The task is to find which of 11 sheets that contain silicon has a band gap of 1.641 eV, within 0.070 eV. The band gap is calculated for one candidate at a time with PBE+D3(BJ) in VASP. Values of mean nearest-neighbour distance for each candidate, from earlier calculations, are listed below.

```
candidate                      form  mean nearest-neighbour distance (Å)
SiPbN2                 single layer                                1.892
Si3GeC2O4                  2 layers                                1.730
SiP                    single layer                                2.265
CdSiS3                 single layer                                2.419
SiTe2       turned 180°, Te over Si                                2.708
Mg2SiSe6S                  3 layers                                2.332
Si3As2O9               single layer                                1.659
ZnSiCS                     2 layers                                1.955
SiPbCS                     2 layers                                2.033
PtSiTeSe2S                 2 layers                                2.435
SiS2                       2 layers                                2.154
```

Earlier results show that band gaps of sheets that contain silicon mostly fall as their mean nearest-neighbour distances rise. The choice of candidates follows this.

First run: SiPbN2, with a band gap of 1.321 eV.

Since the value is below the target, Si3GeC2O4 is chosen next for its smaller mean nearest-neighbour distance of 1.730 Å. It yields 1.691 eV.

This crystal is the one sought, and the search ends.